# Control of the uniaxial stress of Ge3Sn (R3m) by the strain along [0001] under uniaxial stress

The task is to find the strain along [0001] under uniaxial stress at which Ge3Sn (R3m) has a uniaxial stress of 0.75 GPa, within 0.20 GPa, using GFN1-xTB in tblite. Calculations are available only at the following settings: -2, -1, +1 and +2 %.

Starting at -1 %, the value comes out as -0.89 GPa. Because more stretching needs more tensile stress and the value so far is too low, +2 % is the setting to try next. It gives 1.62 GPa.

A straight line through the two latest runs gives about +1.0 %. Rounded to the nearest setting, +1 %, the run yields 0.83 GPa. The target of 0.75 GPa is thus met within the tolerance, and the search stops here.

All runs, in the order performed, are collected in the table below.

| strain (%) | uniaxial stress (GPa) |
|---|---|
| -1 | -0.89 |
| 2 | 1.62 |
| 1 | 0.83 |